This part concerns ScGaN2 (P3m1). Using PBE calculations in VASP, I search for the thickness of a film with (11-20) faces at which its surface energy is 1.398 J/m², give or take 0.007 J/m². Runs are possible only at 5.1, 6.8, 8.5 and 10.2 Å, so the answer has to come from these settings.

At 10.2 Å I get 1.264 J/m². First run: extreme setting, value too low. Remaining settings lie on one side. Run at 8.5 Å gives 1.290 J/m². The change was in the right direction but too small. At 6.8 Å, further along, the result is 1.294 J/m². I kept going in the same direction, to 5.1 Å, since the last step was not large enough. This gave 1.401 J/m². With that, the target of 1.398 J/m² is met within the tolerance, after four runs in total.